At which biaxial strain in the (001) plane does the volume per atom of TiVSi4 (Amm2) come to 13.70 Å³, to within 0.05 Å³? We answer this question with PET-MAD-S 1.6 calculations in UPET. Calculations are available only at the following settings: 0, +1.2, +2.4 and +3.6 %.

The calculation at +3.6 %, our starting point, gives 14.10 Å³. We know from physics that stretching a crystal usually gives it more volume. With the present value too high, the appropriate next setting is +2.4 %, and the calculation there gives 13.85 Å³. From a linear estimate based on the last two runs, the target should be reached at about +1.7 %. The run at +1.2 %, the nearest possible setting, gives 13.60 Å³. The search ends without a suitable setting. The results for +1.2 % and +2.4 %, which are adjacent settings, lie on either side of 13.70 Å³, yet neither is within the tolerance. Of the two, +1.2 % comes closest, giving 13.60 Å³. Interpolating linearly between them, one would reach the target at about +1.7 %.